The aim is to find the isotropic strain at which AlAs (zinc blende) has a band gap of 1.18 eV, to within 0.02 eV. The runs use PBEsol in the unnamed plane-wave code. The settings available for the runs are -5.69, -3.88, -2.97, -1.79, 0 and +2.38 %, and no others.

At 0 %, the first result is 1.34 eV. Too high so far. To learn which way to move, we add a run at -2.97 %, which gives 1.18 eV. That is within the tolerance, and the search ends after two runs.